### Pressure as a handle on the lattice parameter a of TlBiSe2 (R-3m)

The task is to find the pressure that brings the lattice parameter a of TlBiSe2 (R-3m) to 4.23 Å, within 0.01 Å, using r2SCAN in VASP 6.6.1. Here the choice is fixed in advance: a run is possible at 0, 1.5, 3 and 6 GPa and at no other setting.

First we try 0 GPa, which gives 4.28 Å. So far the result is too high. We know that pressure usually shortens the lattice parameters. That points us to 3 GPa, which comes out at 4.20 Å. A linear estimate from the last two runs points to about 1.9 GPa. Taking the nearest available setting, 1.5 GPa, we get 4.24 Å. Here the result is inside the tolerance, and the search is done after three runs.